At which share of Si replaced by C would the lattice parameter a of Si (diamond) come to 3.595 Å, within 0.090 Å? We answered this with PBEsol runs in VASP. Runs were possible only at 0, 37.5, 62.5, 87.5 and 100 %.

A first run at 37.5 % gave 4.640 Å.

The result exceeded the target. To find the direction, a second run followed at 87.5 %, which gave 3.792 Å.

A linear estimate from the last two runs put the target near 99 %, so we ran at 100 %, the closest setting available. It gave 3.557 Å.

That result lay close enough to the target of 3.595 Å, so no further runs were made.